Which of these 10 crystals that contain tin has a band gap of 1.045 eV, to within 0.100 eV? We work through them one at a time with LDA in ABINIT. The crystal structures were relaxed beforehand with PBEsol, not with the method used for these values.

Each candidate's mean atomic mass is known in advance and given below.

```
candidate           mean atomic mass (u)
HfSnO4 (I4_1/amd)                   60.2
Sr2TiSnO6 (I4/m)                    43.8
GeSn (zinc blende)                  95.7
SnC (rock salt)                     65.4
HfSnNO (R3m)                        81.8
Pt3Sn (Cu3Au type)                 176.0
SnPbO3 (Amm2)                       74.8
HfSnO4 (R-3m)                       60.2
BaAl2SnO6 (I-42m)                   40.6
GeSn (wurtzite)                     95.7
```

A useful guide for crystals that contain tin: in earlier results, a higher mean atomic mass mostly came with a smaller band gap. We choose candidates with this in mind.

We begin with Pt3Sn and obtain 0.000 eV. That is too low, so next we take a crystal with a lower mean atomic mass: GeSn (zinc blende), whose mean atomic mass is 95.7 u. It gives 0.000 eV. The result is below the target. We move to a lower mean atomic mass and pick HfSnO4 (R-3m) (60.2 u), which gives 2.257 eV. From the two latest results, a straight line gives a mean atomic mass of roughly 79.3 u. Among those left, HfSnNO is nearest with 81.8 u, and its result is 0.000 eV. Drawing a straight line through the last two points, we expect the target near a mean atomic mass of 71.8 u. So we take SnPbO3 (74.8 u) and get 1.085 eV. The result lies within the tolerance, so this crystal is the one we wanted.